### Locating a target transverse speed of sound among crystals of space group R3m that contain antimony

The task is to pick, from 10 crystals of space group R3m that contain antimony, a crystal with a transverse speed of sound of 1.64 km/s within 0.04 km/s. We calculate the transverse speed of sound with PET-OMAD-S in UPET, one candidate at a time. The mean atomic mass of each candidate is already known and is listed below.

| candidate | mean atomic mass (u) |
|---|---|
| LuScBiSb | 137.7 |
| Ga7Sb6As | 92.4 |
| In4SbAs2P | 95.2 |
| Ga5Sb4As | 91.1 |
| CdSnBiSb | 140.5 |
| B5Sb4As | 61.6 |
| Al5Sb4As | 69.7 |
| In7SbAs5P | 95.1 |
| In5Sb4As | 113.6 |
| Al4Sb3As | 68.5 |

Earlier results help here. Among crystals of space group R3m that contain antimony, those whose mean atomic mass is higher mostly have a transverse speed of sound that is lower, and this guides the choice. A first calculation for B5Sb4As yields a transverse speed of sound of 3.45 km/s. The value lies above the target, so the next candidate should have a higher mean atomic mass. We choose CdSnBiSb (140.5 u) and obtain 1.22 km/s. The value lies below the target, so the next candidate should have a lower mean atomic mass. We choose In5Sb4As (113.6 u) and obtain 1.91 km/s. This is too high, so we turn to a crystal with a higher mean atomic mass: LuScBiSb, with 137.7 u. It gives 1.62 km/s. This is the crystal that was sought, so the search ends here.